The aim is to find the strain along a shortest lattice vector under uniaxial stress that gives SnS2 (single layer) a band gap of 1.293 eV, within 0.010 eV. This is worked out with a series of calculations using PBEsol in GPAW 26.7.0. The choice is limited to the settings that can actually be calculated, namely 0, +1, +2 and +4 %.

The first run, at +1 %, gives 1.471 eV. That is too high, and a single run does not show which way to go, so the next run is at +2 %. It gives 1.408 eV. The linear estimate from the last two runs is about +3.8 %. The nearest setting to that is +4 %, and the run there gives 1.294 eV. That is within the tolerance, so the search ends here after three runs.